### Share of Si replaced by Sn as a handle on the density of Si3N4 (P6_3/m)

Task: find the share of Si replaced by Sn at which the density of Si3N4 (P6_3/m) reaches 5.3 g/cm³, within 0.1 g/cm³. Each trial is a PBEsol calculation in VASP 6.6.1. Runs can only be set up at the following settings: 0, 16.7, 66.7, 83.3 and 100 %.

We start at 100 % and obtain 5.9 g/cm³.

Since the starting setting was an extreme one and its result came out too high, the search can only move in one direction. Trying 66.7 % gives 5.3 g/cm³. With this, the result is within the tolerance and we stop after two runs.